Among 10 crystals of space group Amm2, the search looks for an effective electron mass of 0.44 mₑ, within 0.04 mₑ. Each candidate is calculated in turn with LDA in Quantum ESPRESSO 7.5. Known minimum direct gap of the candidates, from earlier calculations, is listed below.

| candidate | minimum direct gap (eV) |
|---|---|
| Sr2ScNbO6 | 1.51 |
| Ba2ZrTiO6 | 2.99 |
| SnSiO3 | 2.39 |
| Mg2HfPbO6 | 1.16 |
| LiYS2O8 | 5.18 |
| Ga4AsP3 | 1.25 |
| Sr2LaNbO6 | 1.84 |
| ScVPb2O6 | 2.10 |
| Al4AsP3 | 1.28 |
| Sr2HfPbO6 | 1.51 |

Earlier results for crystals of space group Amm2 show that those with a larger minimum direct gap mostly have a larger effective electron mass. This guides the choice here. The search starts with Sr2LaNbO6, which gives 0.52 mₑ. The result exceeds the target, so the search moves to a smaller minimum direct gap: Sr2ScNbO6 (1.51 eV) yields 0.94 mₑ. The result for Sr2ScNbO6 moved away from the target, against the rule of thumb. Minimum direct gap is not all that counts. The search goes on. To bring the value down, Mg2HfPbO6 is calculated next, with a smaller minimum direct gap of 1.16 eV. It yields 0.42 mₑ. The match to 0.44 mₑ identifies this crystal as the one sought. Three runs were made in all.